Here is how I looked for the strain along [010] under uniaxial stress that brings the minimum direct gap of Al3Ga3P5N (Cm) to 1.313 eV, within 0.009 eV. All runs used PBE0@PBE in GPAW. Relaxation of the structures was done earlier, with PBE. The setup allows runs at 0, +1, +2 and +3 %, but not at any other setting.

The first run, at +3 %, gave 1.224 eV. After the first result came back too low at an end of the range, the search could only go one way. +1 % was next in line and returned 1.385 eV. From a linear estimate through the last two runs, the target should be at about +1.9 %. At +2 %, the nearest available setting, the result was 1.318 eV. With that, the target of 1.313 eV is met within the tolerance, and the search is done.